At what biaxial strain in the (0001) plane does the effective hole mass of WMoSe4 (P-6m2) come to 0.843 mₑ, within 0.009 mₑ? This is settled by calculations with GPAW using GLLB-SC. The crystal structures used here had previously been relaxed with PBE+D3(BJ). Because runs can be performed only at -1.2, 0, +1.2 and +2.4 %, the discussion that follows is confined to these settings.

Starting at 0 %, one obtains 0.928 mₑ. This value is too high, and since a single run cannot show which direction to take, a second run is made at +2.4 %, giving 0.794 mₑ.

Linear estimation from the two most recent results places the target near +1.5 %. The closest setting on offer is +1.2 %, where the result is 0.844 mₑ. This value is within the tolerance of the target, so no further runs were needed, and the search was complete after three runs.